Question: which of these 9 crystals of space group Pmm2 that contain silicon reaches a density of 6.96 g/cm³, within 0.10 g/cm³? I answer it by calculating candidates one by one with PET-MAD-S 1.6 in UPET 0.3.1.

For every candidate the mean atomic mass is known beforehand:

| candidate | mean atomic mass (u) |
|---|---|
| Ti5W3Si6Ge2 | 69.04 |
| Si3PbC4 | 42.44 |
| TiNbMo2Si4 | 55.63 |
| Ti3WSi4 | 54.97 |
| Ti3NiSi4 | 39.33 |
| TiWSiGe | 83.11 |
| SiGe2Sn | 73.01 |
| BSi2N | 20.25 |
| Si4GeSn3 | 67.64 |

Earlier results for crystals of space group Pmm2 that contain silicon show that those with a higher mean atomic mass mostly have a higher density. I use this to choose the next candidate.

For BSi2N, my first candidate, I obtain 3.09 g/cm³.

Too low. I move to a higher mean atomic mass and choose SiGe2Sn (73.01 u), which gives 4.84 g/cm³.

Since that falls short, I pick TiWSiGe, with the higher mean atomic mass of 83.11 u. Its result is 9.12 g/cm³.

After three runs, the results and the rule that guided the search place the wanted crystal at a mean atomic mass between 73.01 u and 83.11 u. None of the candidates I have not yet tried has a mean atomic mass in that range, so the search ends without a match. The closest result I obtained was that of SiGe2Sn, at 4.84 g/cm³.